The question addressed here was at which pressure the volume per atom of Ta2CoRu (P4/mmm) would equal 14.85 Å³ to within 0.03 Å³. It was answered with SevenNet-l3i5 calculations in SevenNet. The grid of settings comprised 0, 4, 8 and 12 GPa only.

The first run, at 0 GPa, gave 15.10 Å³. The result was too high. It is known that pressure lowers the volume per atom. The search therefore moved to 4 GPa, and this run gave 14.87 Å³. This agreed with the target of 14.85 Å³ within the tolerance, and no more runs were needed after two runs.